At which share of Sr replaced by Ca does the density of Sr2InPd2 (C2/c) reach 6.267 g/cm³, within 0.030 g/cm³? Calculations with SevenNet-0 in SevenNet 0.13.0 answer this. Runs can only be done at 0, 25, 50, 75 and 100 %.

The search starts at 100 %. The result is 5.733 g/cm³. The first run used a setting at one end of the range, and its result was too low. Only settings on one side of it remain. The next run uses 50 % and gives 6.056 g/cm³. A straight line through the last two points crosses the target at about 17 %. Of the available settings, 25 % is nearest. It gives 6.193 g/cm³. A straight line through the last two runs reaches the target at about 11 %. The nearest available setting is 0 %, which gives 6.320 g/cm³. The target of 6.267 g/cm³ falls between two neighbouring settings, 0 % and 25 %. Neither result is close enough. The closer of the two is 0 %, which gives 6.320 g/cm³. Drawing a straight line between the results, the target corresponds to about 10 %.